This search looked for the biaxial strain in the (001) plane at which K2PtBr4 (P4/mmm) had a density of 4.302 g/cm³, within 0.010 g/cm³. All runs used LAK in VASP. Calculations were possible only at -2, -1, 0, +1 and +2 %, so the search was restricted to these settings.

The search began with a run at 0 % and a result of 4.190 g/cm³. So far the value had been too low. It is established that stretching a crystal usually lowers its density, so -1 % was chosen for the next run, and it gave 4.246 g/cm³.

A linear estimate from the last two runs put the target at about -2.0 %, so we ran at -2 %, the closest setting available. It gave 4.302 g/cm³. With this result inside the tolerance, the search was complete after three runs.